We need the pressure that brings the lattice parameter a of Nb4P3C (Pmmm) to 3.3681 Å, within 0.0040 Å. Runs are made with PBEsol in VASP 6.6.1. Results can be obtained only for 0, 5, 10, 15 and 20 GPa.

Start at 0 GPa. Result: 3.3927 Å. Current result: too high. From physics, pressure usually shortens the lattice parameters. So the search moves to 10 GPa. Result: 3.3440 Å. A straight line through the last two runs reaches the target at about 5.1 GPa. The nearest available setting is 5 GPa. It gives 3.3671 Å. The result is close enough to 3.3681 Å. The search ends here, after three runs.